### GaP (zinc blende): dependence of the lattice parameter a on share of Ga replaced by B

Calculations with PBEsol in VASP were used to find the share of Ga replaced by B that brings the lattice parameter a of GaP (zinc blende) to 5.412 Å within 0.050 Å. Within this data set, the setting takes the values 0, 25, 75 and 100 % only.

A first run was made at 75 %. It gives 4.762 Å. As the value is below the target and its dependence on the setting is not yet known, a further run was made at 100 %, yielding 4.521 Å.

The last two results, connected by a straight line, meet the target at about 8 %. At 0 %, the closest available setting, the result is 5.437 Å. This value lies within the tolerance of the target, and the search stops here.

The runs described above are listed below in the order in which they were performed.

```
share replaced (%)  a (Å)
75                  4.762
100                 4.521
0                   5.437
```